The question here is which share of Ga replaced by Al brings the lattice parameter a of Ga3Sb3As4P2 (Cm) to 15.30 Å, within 0.01 Å. I ran PBEsol in Quantum ESPRESSO to find it. The available runs cover 0, 33.3, 66.7 and 100 % and nothing in between.

I start at 33.3 % and get 15.25 Å. The value is too low. With a single run I cannot tell the direction, so I make a second run at 66.7 %, which gives 15.28 Å. Drawing a straight line through the last two results puts the target at about 89 %. At 100 %, the nearest setting I can use, the result is 15.30 Å. This lies close enough to the target of 15.30 Å, and I stopped after three runs.